Finding the biaxial strain in the plane normal to [001] that gives ZnSnAs2 (chalcopyrite) a chosen shortest interatomic distance

The target is a shortest interatomic distance of 2.442 Å for ZnSnAs2 (chalcopyrite), within 0.001 Å. The setting to vary is the biaxial strain in the plane normal to [001]. Each run uses PBEsol in the unnamed plane-wave code. We can run the calculation at -3, -2.25, -1.5, -0.75 and 0 %, and at no other setting.

The search begins at -2.25 %. This gives 2.428 Å. The value so far is too low. We know that stretching a crystal usually moves its atoms apart. The next setting is therefore -0.75 %. It gives 2.442 Å. This is close enough. The search is complete after two runs.